Among 10 films that contain arsenic, the task is to find one with an ionisation energy of 5.334 eV, within 0.040 eV. The ionisation energy is calculated with PBEsol in VASP 6.6.1, one candidate at a time.

Previous calculations provide the mean nearest-neighbour distance for all candidates, summarised here.

| candidate | crystal structure | film | mean nearest-neighbour distance (Å) |
|---|---|---|---|
| AlAs(10-10) | wurtzite | 17.4 Å | 2.44 |
| Al3Ga2Sb4As(11-20) | R3m | 4.3 Å | 2.55 |
| Al4AsP3(11-20) | R3m | 9.8 Å | 2.36 |
| CaAgAs(11-20) | P6_3/mmc | 8.8 Å | 2.68 |
| Ga5As3P2(100) | Imm2 | 7.9 Å | 2.37 |
| RbAsF6(11-20) | R-3 | 11.4 Å | 1.91 |
| BSi2As(110) | I-42d | 3.6 Å | 2.00 |
| Al2Ga4Sb3As3(11-20) | – | 8 Å, Sb at the surface | 2.47 |
| AlIn4As5(100) | I-4m2 | 8.5 Å | 2.57 |
| Al2GaSbAs2(11-20) | P3m1 | 6.2 Å | 2.49 |

In earlier results for films that contain arsenic, the mean nearest-neighbour distance and the ionisation energy mostly move in opposite directions, so that a larger mean nearest-neighbour distance tends to mean a lower ionisation energy. The candidates are picked with this in mind. The search begins with RbAsF6(11-20). Its ionisation energy is 9.391 eV. Since the value is too high, the next choice is Al3Ga2Sb4As(11-20), with a larger mean nearest-neighbour distance of 2.55 Å. The result is 5.106 eV. A linear estimate puts the target at a mean nearest-neighbour distance of about 2.52 Å. Of the remaining crystals, Al2GaSbAs2(11-20) comes closest with 2.49 Å, and its calculation gives 5.107 eV. That is too low. A candidate with a smaller mean nearest-neighbour distance is needed, so AlAs(10-10) (2.44 Å) comes next and gives 5.348 eV. That value is close enough to 5.334 eV, so this crystal is the one sought, found after four runs.